**Finding a crystal with a given formation energy among crystals that contain aluminium**

We want a crystal among 9 crystals that contain aluminium whose formation energy is -0.2041 eV/atom to within 0.0400 eV/atom. Each candidate is calculated separately with PET-OMat-S in UPET.

The following table gives the mean atomic mass, already known, for each candidate.

```
candidate   structure  mean atomic mass (u)
Ca2AlCd2As        P-6                  67.8
YScAlGaN4          Pm                  35.8
Al4Ni3Ru       P4/mmm                  48.1
AlGa2As3           Pm                  65.2
AlGaNi4Re2       C2/m                  88.0
Al6CoNi3         P3m1                  39.7
Al3Mo5         I4/mcm                  70.1
Al5Ru            R-3c                  39.3
ScAl3Ga2N6         Cm                  29.1
```

Earlier results for crystals that contain aluminium show that those with a higher mean atomic mass mostly have a higher formation energy. This guides the choice.

1. The first candidate is ScAl3Ga2N6, with a formation energy of -1.1406 eV/atom.
2. The last result is below the target, so Al3Mo5 follows, whose mean atomic mass of 70.1 u is higher. It yields -0.1207 eV/atom.
3. A straight line through the two latest results reaches the target at a mean atomic mass near 66.7 u. Ca2AlCd2As has the closest mean atomic mass of the remaining crystals, 67.8 u, and yields -0.4990 eV/atom.

The search ends without a match. Based on the results so far and the rule guiding the search, the wanted crystal should have a mean atomic mass between 67.8 u and 70.1 u, but none of the untried candidates falls in that range. The closest result was that of Al3Mo5, at -0.1207 eV/atom.